The aim is to find the strain along [001] under uniaxial stress at which ScInN2 (P4/mmm) has a volume per atom of 11.63 Å³, to within 0.01 Å³. Calculations use LDA in Quantum ESPRESSO. Only the settings -1, -0.5, 0, +0.5 and +1 % can be used.

The search begins at 0 %, which gives 11.58 Å³.

So far the value is too low. We know that stretching a crystal usually gives it more volume. The search therefore moves to +1 % and obtains 11.63 Å³.

This value is within the tolerance of the target. The search took two runs in total.